**How the biaxial strain in the (001) plane must be set to reach the wanted density in NiPd2PtSi4 (Pm)**

Problem: at which biaxial strain in the (001) plane does the density of NiPd2PtSi4 (Pm) reach 8.425 g/cm³, to within 0.010 g/cm³? This is answered by calculations with MACE-MPA-0 in MACE. The runs are restricted to -1.5, -0.75, 0, +0.75 and +1.5 %, and no other settings are available.

The first run, at -1.5 %, gives 8.560 g/cm³. The current result is too high. Given that stretching a crystal usually lowers its density, 0 % is the sensible next choice, and it yields 8.430 g/cm³. That lies within the tolerance, and the search is complete after two runs.